**Selection of a crystal with a given volume per atom from crystals of two elements**

It is to be determined which of 8 crystals of two elements reaches a volume per atom of 21.9 Å³, with a tolerance of 0.3 Å³. The calculations are run one candidate at a time in UPET, with PET-MAD-S 1.6. Already available for all candidates is the mean atomic mass, as listed below.

| candidate | mean atomic mass (u) |
|---|---|
| SiGe (R3) | 50.4 |
| TiC (P3m1) | 29.9 |
| Ta2W3 (Fmmm) | 182.7 |
| GeC (zinc blende) | 42.3 |
| Li3Ga2 (R-3m) | 32.1 |
| Zn2C (Pnnm) | 47.6 |
| ZnIn2 (I4/mcm) | 98.3 |
| CuSn (P4/mmm) | 91.1 |

Among crystals of two elements, a higher mean atomic mass has mostly been found together with a larger volume per atom in earlier results. The choice of the next candidate was guided by this.

For CuSn, the first candidate, a volume per atom of 18.4 Å³ is calculated. Too low a value is found, so the search moves to a higher mean atomic mass. For ZnIn2, with 98.3 u, 21.9 Å³ is obtained. This crystal matches the target of 21.9 Å³ within the tolerance and is taken as the result of the search.